Selecting among crystals that contain tin by density

The search covers 14 crystals that contain tin, looking for a density of 4.4 g/cm³ with a tolerance of 0.2 g/cm³. Each candidate is calculated separately with r2SCAN in the unnamed code.

Known values of mean atomic mass for the candidates are as follows.

```
candidate          mean atomic mass (u)
BaZr2SnO6 (I-42m)                  53.4
Si4SnC5 (Cm)                       29.1
Cu2Sn (I4/mmm)                     81.9
Sn3N4 (P6_3/m)                     58.9
Si3Sn2C3 (P3m1)                    44.7
ZrGe2SnO8 (P-1)                    40.3
VGeSnC (Pmm2)                      63.6
GeSn2Pb2 (Imm2)                   144.9
LiAg2Sn (Pm-3m)                    85.3
SiSn6C5 (Cm)                       66.7
CdCu2SnO4 (P-31m)                  52.8
Ga2Ag9Sn (P-3m1)                  102.4
Si7SnC8 (P3m1)                     25.7
Si6Ge5Sn (P31m)                    54.2
```

For crystals that contain tin, earlier results link a higher mean atomic mass with a higher density in most cases, which indicates where to look next.

First, CdCu2SnO4 is calculated, giving a density of 6.4 g/cm³.

This is too high, so a crystal with a lower mean atomic mass is next: Si7SnC8, with 25.7 u. It gives 3.9 g/cm³.

Joining the last two points by a straight line gives about 31.1 u as the mean atomic mass for the target. Among those left, Si4SnC5 at 29.1 u is nearest, with a result of 4.3 g/cm³.

This is the crystal that matches 4.4 g/cm³, found after three runs.